Question: which of 12 crystals of space group R3m has a density of 5.025 g/cm³, within 0.100 g/cm³? The density is calculated with PBEsol in the unnamed code, one candidate at a time.

Already known for every candidate is its mean atomic mass:

```
candidate   mean atomic mass (u)
Ga3In2Sb5                    105
Ga7As5P2                      66
CdCuSeS                       72
Si3Ge                         39
CaMgSi2Ge2                    44
ZnPbSeS                       96
NiS                           45
AlGa4P5                       46
TaNb3Co8                      78
MgGaInS4                      48
Sc2O3                         28
GeSnC3                        45
```

The choice uses a trend from earlier results for crystals of space group R3m: where the mean atomic mass is higher, the density is mostly higher.

1. The first candidate is Ga3In2Sb5. Its density comes out as 5.619 g/cm³.
2. The result is above the target. A lower mean atomic mass is needed, so TaNb3Co8 (78 u) comes next and gives 10.542 g/cm³.
3. TaNb3Co8 moved the result away from the target, against the rule of thumb. So mean atomic mass is not all that counts. The search continues. Since the value is too high, the next candidate has a lower mean atomic mass: Sc2O3, with 28 u. Result: 3.797 g/cm³.
4. A linear estimate puts the target at a mean atomic mass of about 37 u. Si3Ge, at 39 u, is the nearest remaining candidate and gives 3.156 g/cm³.
5. Against the rule of thumb, the result for Si3Ge lies further from the target. Mean atomic mass alone does not decide the outcome, and the search goes on. Since the value is too low, the next candidate has a higher mean atomic mass: Ga7As5P2, with 66 u. Result: 5.007 g/cm³.

This crystal meets the target 5.025 g/cm³, and the search ends.